At which strain along a shortest lattice vector under uniaxial stress does the band gap of AlSe (single layer) reach 1.525 eV, within 0.007 eV? We answer this with PBEsol calculations in GPAW 26.7.0. The accessible settings are restricted to -0.75, 0, +0.75 and +1.5 %.

A first calculation at 0 % returns 1.579 eV. Too high, but a single point leaves the direction open, so a second run follows at +0.75 %. It yields 1.546 eV. The last two results, joined by a straight line, meet the target at roughly +1.23 %. At +1.5 %, the nearest setting, the calculation yields 1.512 eV. The target of 1.525 eV lies between the results for the neighbouring settings +0.75 % and +1.5 %, but neither is within the tolerance. The closest is +1.5 %, with 1.512 eV. Linear interpolation between the two places the target at about +1.21 %.